The question here is at which biaxial strain in the (0001) plane the band gap of GaAs (wurtzite) reaches 0.442 eV, within 0.010 eV. I answered it with PBEsol calculations in VASP. I should say that runs are possible at -1.5, -0.75, 0, +0.75 and +1.5 % and at nothing in between.

At +1.5 %, the first calculation gave 0.312 eV. The first run was at one end of the available settings, and its result came out too low. That leaves only the settings on one side, so the next run used +0.75 %, which gives 0.377 eV. The linear estimate from the two latest runs is about 0.00 %. At 0 %, the nearest setting available, the result was 0.436 eV. This result is close enough to 0.442 eV, so no further runs are needed. The search took three runs in total.